## Worked exercise: finding the biaxial strain in the (0001) plane that gives MoSe2 (P6_3/mmc) a chosen volume per atom

Our target is a volume per atom of 20.001 Å³ for MoSe2 (P6_3/mmc), with a tolerance of 0.040 Å³. The quantity to vary is the biaxial strain in the (0001) plane. Calculations are done with PET-OMat-S+D3(BJ) in UPET 0.3.1. The allowed settings are -1.5, -0.75, 0, +0.75 and +1.5 %, and no others.

At 0 %, the calculation gives 19.781 Å³. The value so far is too low. We know that stretching a crystal usually gives it more volume. This tells us which side to search. The next setting is +1.5 %, and it gives 20.220 Å³. A linear estimate from the last two runs gives about +0.75 %. The nearest setting we can use is +0.75 %. There the value is 19.999 Å³. The result agrees with the target 20.001 Å³ within the tolerance. We stop after three runs.